### Adjustment of pressure toward a set density for Sr2ZrHfO6 (Pmm2)

The density of Sr2ZrHfO6 (Pmm2) was to be brought to 6.59 g/cm³, within 0.02 g/cm³, by choosing the pressure. Each run used PET-OMat-S in UPET. Runs were possible only at 0, 3, 6, 9 and 12 GPa.

The search started at 0 GPa, which gave 6.24 g/cm³. The last value came out too low. As pressure raises the density, the appropriate side was clear, and 3 GPa produced 6.36 g/cm³. A straight line through the two latest runs gave about 8.7 GPa for the target, so the next run was at 9 GPa, the closest available. It gave 6.58 g/cm³. The result fell inside the tolerance, so no further runs were made. The search took three runs.

The runs were carried out in the following order.

| pressure (GPa) | density (g/cm³) |
|---|---|
| 0 | 6.24 |
| 3 | 6.36 |
| 9 | 6.58 |